## Search among crystals of space group I-4m2 that contain oxygen for a target minimum direct gap

Which of 11 crystals of space group I-4m2 that contain oxygen has a minimum direct gap of 3.18 eV, within 0.10 eV? We calculate the minimum direct gap for one candidate at a time, with r2SCAN in the unnamed code. Known formation energy of the candidates, from earlier calculations:

```
candidate   formation energy (eV/atom)
NbAlSiGeO8                      -2.566
Li2MgZrO4                       -2.949
MgZn4O5                         -1.868
YNbSiGeO8                       -2.847
La3Si2N3O4                      -2.423
ScNbSiGeO8                      -2.826
Li2ScInO4                       -2.582
LaNbSiGeO8                      -2.730
Zr2SiGeO8                       -3.098
Cd5S4O                          -0.866
ZrHfTi2O8                       -3.451
```

The choice is guided by earlier results for crystals of space group I-4m2 that contain oxygen: there, a higher formation energy mostly means a smaller minimum direct gap. The first candidate is La3Si2N3O4, with a minimum direct gap of 2.17 eV. The result is below the target, so the next candidate has a lower formation energy. Li2MgZrO4, at -2.949 eV/atom, gives 3.87 eV. A straight line through the last two results meets the target at a formation energy of about -2.736 eV/atom, so we calculate LaNbSiGeO8, the nearest remaining at -2.730 eV/atom, and get 2.99 eV. The last two results, joined by a straight line, point to a formation energy near -2.777 eV/atom. Among those left, ScNbSiGeO8 at -2.826 eV/atom is closest, and it gives 3.77 eV. The search has ended without a match. The results so far and the search rule put the wanted formation energy between -2.826 eV/atom and -2.730 eV/atom, but no untried candidate falls in that range. The closest result came from LaNbSiGeO8, with 2.99 eV.